Which of 8 crystals of space group R-3m that contain iodine has an elastic constant C33 of 15 GPa, within 2 GPa? We calculate the elastic constant C33 for one candidate at a time, with MACE-MPA-0 in MACE.

For each candidate, earlier calculations provide the mean nearest-neighbour distance. We list these values below.

```
candidate   mean nearest-neighbour distance (Å)
Cd2PI                                      2.85
Cs4TiSnI12                                 3.16
Cd2SbI                                     3.06
Cd2AsI                                     2.93
CsRbI2                                     3.77
Ag2ICl                                     2.91
CsIBr2                                     3.00
Cu2ICl                                     2.70
```

Earlier data on crystals of space group R-3m that contain iodine show a trend. Those with a larger mean nearest-neighbour distance mostly have a lower elastic constant C33. We let this trend guide the search.

The search begins with Ag2ICl, at an elastic constant C33 of 44 GPa.

We need a lower value, so we move to a larger mean nearest-neighbour distance. Cs4TiSnI12 has 3.16 Å and gives 14 GPa.

So this crystal is the one we want. The search ends.